Goal: find among 14 crystals that contain sulfur a crystal whose longitudinal speed of sound is 4.23 km/s, within 0.10 km/s. Each candidate was calculated separately with CHGNet 0.3.0 in the chgnet package. The mean atomic mass was already known for every candidate and is listed below.

| candidate | structure | mean atomic mass (u) |
|---|---|---|
| ZrSO | P2_13 | 46.43 |
| HfSO | P2_13 | 75.52 |
| FeCuSO | P3m1 | 41.86 |
| MoTeS | F-43m | 85.20 |
| PtTeS | F-43m | 118.25 |
| BaSnSO2 | P4/mmm | 64.02 |
| TaSO | Cmmm | 76.34 |
| HgS | rock salt | 116.33 |
| CdS | zinc blende | 72.23 |
| LiCrS2 | P-3m1 | 30.76 |
| V3GeS4O | P-6m2 | 41.08 |
| BaHfSO2 | P4/mmm | 75.98 |
| Mg2Cd3S5 | I-4m2 | 54.61 |
| ZnS | rock salt | 48.72 |

Earlier results had shown that, for crystals that contain sulfur, the mean atomic mass and longitudinal speed of sound mostly move in opposite directions, a higher mean atomic mass going with a lower longitudinal speed of sound. This informed the choice.

The search began with HgS. Its longitudinal speed of sound was 2.77 km/s. The result fell short of the target, so we went to MoTeS, whose mean atomic mass of 85.20 u is lower. It gave 2.04 km/s. MoTeS did not follow the rule of thumb: its result lay further from the target. The mean atomic mass was not all that mattered, so we kept going. Since the result was too low, we chose V3GeS4O, with a lower mean atomic mass (41.08 u). Its result was 5.74 km/s. Joining the last two results by a straight line gave a mean atomic mass of about 59.09 u. We took Mg2Cd3S5, the nearest remaining candidate at 54.61 u, and got 4.25 km/s. That matched the target of 4.23 km/s, and no further crystals were checked.